One candidate at a time, calculations with PBEsol in the unnamed code determine the width of the top valence band until one of 11 crystals that contain indium gives 0.65 eV within 0.04 eV.

Each candidate already has a calculated volume per atom from earlier work, listed here:

| candidate | structure | volume per atom (Å³) |
|---|---|---|
| TlInTe2 | I4/mcm | 31.48 |
| CdIn2Se4 | P-42m | 28.23 |
| In2O3 | corundum | 12.75 |
| CdIn2Te4 | I-4 | 34.47 |
| InP | Pm-3n | 31.64 |
| In2S3 | corundum | 21.96 |
| Cs2NaInH6 | Fm-3m | 16.62 |
| In2HgTe4 | I-4 | 34.41 |
| Rb2InAgCl6 | Fm-3m | 27.39 |
| Zn3InGaO6 | R3m | 11.75 |
| InP | wurtzite | 25.38 |

The search relies on a trend from earlier results for crystals that contain indium: where the volume per atom is larger, the width of the top valence band is mostly larger as well.

A calculation for CdIn2Te4, the first candidate, gives a width of the top valence band of 1.03 eV. Since the value lies above the target, the search picks Rb2InAgCl6, whose volume per atom of 27.39 Å³ is smaller. It gives 0.63 eV. This crystal meets the target of 0.65 eV, so no further candidate follows.